### A crystal with a specified volume per atom from among crystals that contain sulfur

The aim was to identify, among 8 crystals that contain sulfur, a crystal whose volume per atom is 24.897 Å³ to within 0.400 Å³, with each candidate calculated in turn by HISS in the unnamed code.

For every candidate, the mean atomic mass was available beforehand and is given below.

```
candidate           mean atomic mass (u)
Li2Al2SeS3 (C2)                       30
CdAg2PbTeS3 (Cm)                      95
Ga2CuAgTe2SeS (P1)                    85
Ta2S5 (Cmmm)                          75
MgZnS2 (P3m1)                         38
AlCu2BS4 (I-4)                        37
NiWS4 (P2/c)                          62
Ga2Cu2Se3S (C2)                       67
```

For crystals that contain sulfur, earlier results indicate that the volume per atom is mostly larger where the mean atomic mass is higher. We use this to guide the choice. For the first candidate, CdAg2PbTeS3, the calculation gives 27.140 Å³. The value lies above the target, and the next candidate, Ga2CuAgTe2SeS, has a lower mean atomic mass of 85 u. It yields 25.079 Å³. Since this lies within the tolerance, this crystal is the one that was looked for, and two runs were needed in all.